At which pressure does MoSn4S10 (P-3m1) attain a lattice parameter c of 26.5262 Å, to within 0.0900 Å? This was determined from vdW-DF-cx calculations performed with SIESTA. Calculations are available only at the following settings: 0, 2, 4 and 6 GPa.

The first run, at 0 GPa, gives 28.4225 Å. It is known that pressure usually shortens the lattice parameters. As the value so far was too high, the search moved to 2 GPa, where the result was 27.5284 Å.

A straight line through the last two runs reaches the target at about 4.2 GPa. The nearest available setting, 4 GPa, gives 26.9754 Å. From a linear estimate based on the last two runs, the target should be reached near 5.6 GPa. The run at 6 GPa, the nearest available setting, gives 26.5708 Å. This agrees with the target of 26.5262 Å within the tolerance, and the search ends after four runs.